### Search for a formation energy target among crystals that contain calcium

Problem: which of 10 crystals that contain calcium has a formation energy of -2.8012 eV/atom within 0.1000 eV/atom? The formation energy is calculated one candidate at a time with PBEsol in SIESTA. The table lists the volume per atom of each candidate as obtained in earlier calculations.

| candidate | structure | volume per atom (Å³) |
|---|---|---|
| NaCaHfNbO6 | F-43m | 12.90 |
| Ca2PbO4 | I4/mmm | 15.30 |
| CaSn3Se4 | Pm-3m | 26.75 |
| CaC2 | C2/c | 15.51 |
| SrCaO2 | P4/mmm | 15.37 |
| CaWO3 | cubic perovskite | 12.23 |
| CaLi3 | Cu3Au type | 26.27 |
| CaLi4Ta4PbO14 | Cmmm | 11.76 |
| Ca2ZrO4 | I4/mmm | 14.20 |
| Ca3Li | Cu3Au type | 35.91 |

Rule from earlier results, limited to crystals that contain calcium: a larger volume per atom mostly goes with a higher formation energy. This rule guides the choice.

The first run, on CaLi3, yields 0.0646 eV/atom. Too high. Next: CaLi4Ta4PbO14, with a smaller volume per atom (11.76 Å³). Result: -2.7689 eV/atom. This crystal is the one sought, and the search ends after two runs.